At which biaxial strain in the (001) plane does the mean nearest-neighbour distance of AgHgAsS3 (Cc) equal 2.3771 Å, within 0.0007 Å? Calculations with PBE in VASP settle it. The search is limited to -1, -0.5, 0, +0.5 and +1 %. Runs cannot be made at any other setting.

At −0.5 %, the first calculation gives 2.3668 Å. The value so far is too low. It is known that stretching a crystal usually moves its atoms apart. The next setting is therefore +0.5 %. It gives 2.3742 Å.

A straight line through the last two runs reaches the target at about +0.89 %. The nearest available setting is +1 %. It gives 2.3766 Å. This lies within the tolerance. The search took three runs.